Problem: for Y2Sc2InN5 (C2/m), which thickness of a film with (100) faces brings the mean nearest-neighbour distance to 2.2138 Å within 0.0070 Å? Each trial is a PBE calculation in the unnamed code. Only the settings 4.8, 9.6, 14.4 and 19.2 Å can be used for runs.

Start at 4.8 Å: the result is 2.0912 Å. Result of the first run: too low, at the end of the range. Hence the search continues on the one remaining side, with 9.6 Å, which gives 2.1595 Å.

Not far enough yet. The next run, further along at 14.4 Å, gives 2.2110 Å. The result meets the target 2.2138 Å within the tolerance, so no further run is needed.